Screening volumes per atom of crystals of space group R-3m

Using r2SCAN in VASP, candidates from 11 crystals of space group R-3m are calculated one after the other until one has a volume per atom within 0.6 Å³ of 21.5 Å³.

For guidance, the table gives the known mean atomic mass of every candidate.

```
candidate	mean atomic mass (u)
Sc2Hf2InN5	63.2
Cd5Te2Se3	105.4
VGaS2	46.2
NaCrO2	26.7
HgPbS2	118.0
Sc4Al3N7	25.6
Y4Zn2CuIr	92.8
CuBiCl4	69.1
ScTlSe2	101.8
CoPd	82.7
GeSn	95.7
```

Guiding the choice: in earlier results for crystals of space group R-3m, those with a higher mean atomic mass mostly had a larger volume per atom.

First candidate: CoPd, with a volume per atom of 13.1 Å³.

Too low. Next is HgPbS2, which has a higher mean atomic mass (118.0 u), giving 23.7 Å³.

A linear estimate from the last two results places the target near a mean atomic mass of 110.7 u. The closest remaining candidate is Cd5Te2Se3 (105.4 u), which gives 25.1 Å³.

Cd5Te2Se3 moves the value away from the target, contrary to the rule of thumb. The mean atomic mass alone does not decide the outcome, so the search continues. With the value too high, Y4Zn2CuIr comes next for its lower mean atomic mass of 92.8 u, and it gives 21.4 Å³.

This is the crystal we were looking for, so the search stops here.